Finding the biaxial strain in the (001) plane that gives TiSiGe (C2/m) a chosen volume per atom

The goal is the biaxial strain in the (001) plane at which TiSiGe (C2/m) has a volume per atom of 15.00 Å³, to within 0.04 Å³. Each run uses LDA in CP2K. Runs are possible only at -1.2, 0, +1.2 and +2.4 %.

A first calculation at +1.2 % gives 14.72 Å³. So far the result is too low. We know that stretching a crystal usually gives it more volume. That points to +2.4 %, which gives 14.98 Å³. This meets the target, 15.00 Å³, within the tolerance. The search took two runs.